At which strain along [0001] under uniaxial stress does the volume per atom of AlSn (WC type) reach 24.20 Å³, within 0.02 Å³? Calculations with PET-OMAD-S in UPET 0.3.1 can answer this. Runs were possible at a fixed set of settings only. These were -4.5, -3, -1.5 and 0 %.

We start at 0 %. The result is 24.33 Å³.

The current value is too high. Here the physics helps, since stretching a crystal usually gives it more volume. The next setting is therefore -1.5 %. It gives 24.20 Å³.

That meets the target of 24.20 Å³, so the search is over.